We want the pressure at which Ge2SeS (Pmn2_1) has a lattice parameter a of 3.844 Å, to within 0.002 Å. The runs below use optB88-vdW in SIESTA. For this question, the choice is limited to 0, 1.5, 3 and 4.5 GPa, since those are the only settings at which runs are possible.

Starting at 0 GPa, we obtain 3.857 Å. The current value is too high, and pressure usually shortens the lattice parameters. This points to 3 GPa as the next setting. The run gives 3.827 Å. A linear estimate from the last two runs puts the target near 1.3 GPa. We run at 1.5 GPa, the closest available setting, and get 3.843 Å. This falls inside the tolerance, so no further runs are needed. In total the search took three runs.